Among 10 crystals of space group C2, we want the one whose minimum direct gap lies within 0.100 eV of 1.474 eV. We calculate the minimum direct gap for one candidate at a time with PBE, using VASP.

The table below gives the known mean atomic mass of each candidate.

```
candidate   mean atomic mass (u)
LaTa2AlSe8                    97
Zr6SiGeO16                    38
ScAlN2O8                      19
BiSbTe3                      143
KInP2S7                       40
LiScBi2O7                     53
LiAlAs2O7                     27
CdHg5Te6                     157
Ag6TeSBr2                     97
ScB3O6                        17
```

For crystals of space group C2, previous results indicate that the minimum direct gap mostly falls as the mean atomic mass rises: a higher mean atomic mass tends to mean a smaller minimum direct gap. The choice of candidate follows this trend.

Starting with ScAlN2O8, we obtain 3.887 eV. To bring the value down toward the target, we try a higher mean atomic mass. Ag6TeSBr2, at 97 u, gives 0.426 eV. Too low. We move to a crystal with a lower mean atomic mass, namely KInP2S7 (40 u), which gives 1.995 eV. According to a straight line through the two most recent results, the target corresponds to a mean atomic mass of about 59 u. The candidate closest to this value is LiScBi2O7, with 53 u, and it produces 0.815 eV. Based on the results so far and the rule used to guide the search, the crystal we want should have a mean atomic mass between 40 u and 53 u. None of the remaining untried candidates falls in that range. The closest result was that of KInP2S7, at 1.995 eV.